The aim here is to find the strain along [001] under uniaxial stress that gives SrTe (rock salt) a band gap of 2.620 eV within 0.007 eV. All calculations were done with G0W0@PBE in VASP. The structures used here are those obtained from an earlier relaxation with PBEsol. Only -3, -2, -1 and 0 % can be used as settings.

I started at 0 %, which gives 2.708 eV. First run: an extreme setting, and the value is too high. There is nothing further out in that direction, so the search moves the other way. -2 % gives 2.619 eV.

This falls within the tolerance, which ends the search after two runs. By interpolation between the runs, the value of exactly 2.620 eV corresponds to roughly -1.98 %.